Which biaxial strain in the (001) plane brings the mean nearest-neighbour distance of YScAl2N4 (P2/m) to its target value

We have been determining, by calculation with LDA in VASP 6.6.1, which biaxial strain in the (001) plane gives YScAl2N4 (P2/m) a mean nearest-neighbour distance of 2.1181 Å to within 0.0010 Å. Only the settings -1.5, -1, -0.5 and 0 % were available for runs, and no values between them have been computed.

Our starting point was 0 %, where the calculation gave 2.1261 Å.

Since stretching a crystal usually moves its atoms apart, and the value found so far was too high, the search shifted to −0.5 %, where the result was 2.1205 Å.

The last step went in the right direction but not far enough, so we continued further to −1 %, which gave 2.1147 Å.

The search ended without a setting that meets the tolerance. The target of 2.1181 Å lies between the results for the neighbouring settings −1 % and −0.5 %, but neither comes close enough, and the nearer of the two is −0.5 % with 2.1205 Å. A straight line between the two results reaches the target at about −0.71 %.

The following table gathers the runs covered so far and keeps them in the order in which they were done.

```
strain (%),mean nearest-neighbour distance (Å)
0,2.1261
-0.5,2.1205
-1,2.1147
```